The question here is which of 12 crystals of three elements has an effective hole mass of 0.81 mₑ to within 0.03 mₑ. We calculate the effective hole mass candidate by candidate with SCAN, using GPAW 26.7.0. Earlier calculations give the band gap for every candidate, as summarised in the following table.

```
candidate,band gap (eV)
CsPbBr3 (cubic perovskite),1.9
Zn2TeS (P3m1),0.7
CuBSe2 (I-42d),1.7
KZnAs (P-6m2),0.6
NaTaN2 (R-3m),1.6
KGaS2 (I-42d),3.1
Be4SeS3 (P-43m),3.1
CaZn2P2 (P-3m1),1.1
HfSnO3 (cubic perovskite),2.1
GeC3O8 (C2),4.9
GeSiC2 (R3m),0.6
TiCoBi (half-Heusler),1.1
```

Earlier results for crystals of three elements show that those with a larger band gap mostly have a larger effective hole mass, and we use this to guide the choice among them. The first candidate is Zn2TeS, with an effective hole mass of 0.28 mₑ. The result falls short of the target, which points to a larger band gap. We therefore take HfSnO3 (2.1 eV) and obtain 0.42 mₑ. The value lies below the target, so we move to KGaS2, whose larger band gap of 3.1 eV should help. It gives 0.80 mₑ. This is close enough to 0.81 mₑ to satisfy the tolerance, and we take this crystal as the result.